Finding the pressure that gives CdCoB2 (Amm2) a chosen lattice parameter a

Goal: find the pressure at which the lattice parameter a of CdCoB2 (Amm2) equals 2.932 Å to within 0.001 Å. Method: PBEsol calculations in VASP. Only the following settings can be used in a run: 0, 2.5, 5 and 7.5 GPa.

Run 1 is at 0 GPa and gives 2.942 Å. At this point the result is too high. It is known that pressure usually shortens the lattice parameters. Applying this, the next setting is 5 GPa, and the run gives 2.923 Å. The linear estimate from the last two runs is about 2.6 GPa. At 2.5 GPa, the nearest available setting, the result is 2.932 Å. This is within the tolerance, so the search ends.